For VWN2 (P-6m2), the distance to the site's neighbours depends on the share of N replaced by O. Using PBE in VASP 6.6.1, we search for the share of N replaced by O that gives 2.34 Å, within 0.01 Å. Consider only 0, 5.56, 12.5 and 25 %, since runs at any other setting are not possible here.

At 0 %, the calculation yields 2.14 Å.

The first value is too low, and it was obtained at an end of the range. Only one direction is left. Setting 12.5 % gives 2.19 Å.

The last step went the right way but not far enough. The next run is at 25 %, further on, and gives 2.34 Å.

The tolerance is satisfied, and the search is complete.